**Finding a crystal with a specified Young's modulus among crystals that contain gallium**

The question is which of 10 crystals that contain gallium has a Young's modulus of 79.78 GPa, within 1.00 GPa. The Young's modulus is calculated for one candidate at a time with PET-MAD-S 1.6 in UPET.

Earlier calculations provide formation energy for all candidates, as summarised below.

```
candidate    structure  formation energy (eV/atom)
Ga5Sb4As           R3m                     −0.2606
GaIn2P3           Imm2                     −0.4088
Al3Ga2As2P3       Imm2                     −0.5995
GaIn3Sb3As        Amm2                     −0.2603
AlGa4Sb5          Imm2                     −0.2401
ScAlGa2S6           R3                     −1.1485
Ga4GeSb2Se       I-42m                     −0.2587
NbGaS4            R-3m                     −0.5190
Ga6SbAs3N2        P3m1                     −0.1092
Al2Ga2InSb5        R3m                     −0.2340
```

Among crystals that contain gallium, Young's modulus mostly falls as formation energy rises according to earlier results. This trend was used to pick the next candidate.

The first candidate is Ga4GeSb2Se, for which a Young's modulus of 74.31 GPa is obtained. The value is too low. A candidate with a lower formation energy, GaIn2P3 at −0.4088 eV/atom, was calculated next and yields 93.27 GPa. A linear estimate from the last two results places the target near a formation energy of −0.3020 eV/atom. The closest remaining candidate is Ga5Sb4As, at −0.2606 eV/atom, which gives 79.30 GPa. The search therefore stops here, since this is the crystal that was sought.